We want a crystal with a lattice thermal conductivity at 300 K of 46.46 W/(m K), within 1.00 W/(m K), from a list of 8 crystals of space group I-4. Method: PBEsol, program: VASP 6.6.1, one candidate per run.

For a start, here is the Debye temperature of each candidate from earlier calculations.

```
candidate  elastic Debye temperature (K)
ScAl2GaN4                            647
Sc2AlGaN4                            538
Al2CdSe4                             238
Ga2CdSe4                             220
In2CdSe4                             182
LiGeBS4                              357
BPSe4                                250
LiAlGeO4                             462
```

In earlier results for crystals of space group I-4, those with a higher Debye temperature mostly showed a higher lattice thermal conductivity at 300 K. So we lean on the Debye temperature when choosing. First candidate: LiGeBS4, with a lattice thermal conductivity at 300 K of 8.05 W/(m K). Below target. Next is ScAl2GaN4, with a higher Debye temperature (647 K). Result: 46.93 W/(m K). That settles it: this is the crystal we were looking for.